Dependence of the mean nearest-neighbour distance of TiNbGe4 (F222) on pressure

The question addressed here is at which pressure the mean nearest-neighbour distance of TiNbGe4 (F222) reaches 2.61 Å, within 0.01 Å. It is answered by r2SCAN calculations in GPAW. The set of settings at which runs are possible is limited to 0, 5, 10 and 20 GPa.

The first run, at 10 GPa, gives 2.58 Å. The current value is too low. It is known that pressure usually brings the atoms closer together. The search therefore moves to 5 GPa, which yields 2.60 Å. This value meets the target of 2.61 Å within the tolerance, and no further run is needed.